Which of 14 crystals that contain nitrogen comes to an elastic constant C11 of 89.28 GPa, within 20.00 GPa? Calculations with PBE in VASP, made one candidate at a time, answer this. Earlier calculations give the formation energy for every candidate, as shown below.

```
candidate     structure  formation energy (eV/atom)
ZrHf3N4           Pm-3m                      −1.751
Hf3TiN4           Pm-3m                      −1.738
HfTiN2           P4/nmm                      −1.728
YScInN3            P3m1                      −1.076
Sc4InN5            I4/m                      −1.442
In4AsP2N            R3m                      −0.016
Nb3MoN4           Pm-3m                      −0.775
TaRuN            P4/nmm                      −0.567
ScInN2           P4/mmm                      −0.733
TiWN               P31m                      −0.852
Ta2NbN3           P-62c                      −1.162
In2AsN            P-4m2                       0.127
Al2Ga3InP3N3       P31m                      −0.401
Si5PbN8            R-3m                      −0.338
```

Earlier results show a tendency among crystals that contain nitrogen: a higher formation energy mostly goes with a lower elastic constant C11. This served as a guide for the choice.

I began with Si5PbN8, which gave 509.77 GPa. The value was too high. In2AsN has a higher formation energy (0.127 eV/atom) and gave 103.00 GPa. Its value matches the target of 89.28 GPa within the tolerance, so this is the crystal I was looking for.